At which biaxial strain in the (111) plane does the mean nearest-neighbour distance of KNbH3 (cubic perovskite) reach 2.131 Å, within 0.002 Å? Calculations with PBEsol in GPAW answer this. Runs are possible only at -2, -1, 0, +1 and +2 %.

A first calculation at 0 % returns 2.123 Å. Next is +2 %, chosen because stretching a crystal usually moves its atoms apart and the value so far is too low. It gives 2.138 Å.

A straight line through the last two runs reaches the target at about +1.1 %. The nearest available setting, +1 %, gives 2.130 Å. This falls within the tolerance, so the search for 2.131 Å ends with three runs.